This page records a search among 11 crystals of two elements for a minimum direct gap of 0.834 eV (tolerance 0.100 eV). Each candidate was calculated individually with LDA as implemented in SIESTA. The geometries were taken from an earlier relaxation performed with PBE. The mean atomic mass is available for all candidates and is tabulated here.

```
candidate    structure  mean atomic mass (u)
TiO2          P4_2/mnm                 26.62
Si3C                R3                 24.07
SiGe              P3m1                 50.36
ZrC                R3m                 51.62
RuSi             P2_13                 64.58
SnC        zinc blende                 65.36
Ta2O5             Cmmm                 63.13
SiO2            C222_1                 20.03
SiC                R3m                 20.05
Na2O              Pnma                 20.66
FeP2              Pnnm                 39.26
```

Earlier results for crystals of two elements show that those with a higher mean atomic mass mostly have a smaller minimum direct gap. This tendency guides the choice of the next candidate.

The value obtained for Ta2O5, the starting candidate, is 2.591 eV. The next candidate is SnC, selected for its higher mean atomic mass of 65.36 u, since the previous value was too high. Its result is 0.920 eV. This crystal meets the target within the tolerance and is the one sought.